## Setting the lattice parameter a of AlB7N8 (P-6m2) through the pressure

At which pressure does the lattice parameter a of AlB7N8 (P-6m2) reach 2.5973 Å, within 0.0010 Å? Answered by PET-OMat-S+D3(BJ) calculations in UPET 0.3.1. The settings are limited to 0, 1.5, 3 and 6 GPa.

At 6 GPa the result is 2.5947 Å.

Pressure usually shortens the lattice parameters. With the value too low, this points to 3 GPa, which gives 2.6018 Å. 3 GPa and 6 GPa are neighbouring settings, and the target of 2.5973 Å falls between their results, yet neither result is within tolerance. The search ends without a match. The closest result is 2.5947 Å, for 6 GPa. Linear interpolation puts the target at about 4.9 GPa.